The question for this entry: at which pressure does the lattice parameter a of BAs (zinc blende) reach 4.6784 Å, within 0.0050 Å? We answer it with GFN1-xTB calculations in tblite 0.8.0. Runs are possible only at 0, 3, 6, 9 and 12 GPa.

A first calculation at 0 GPa yields 4.7098 Å.
The current result is too high. It helps to recall that pressure usually shortens the lattice parameters. Following that, we moved to 3 GPa, with a result of 4.6811 Å.
That is within the tolerance, so the search ends here.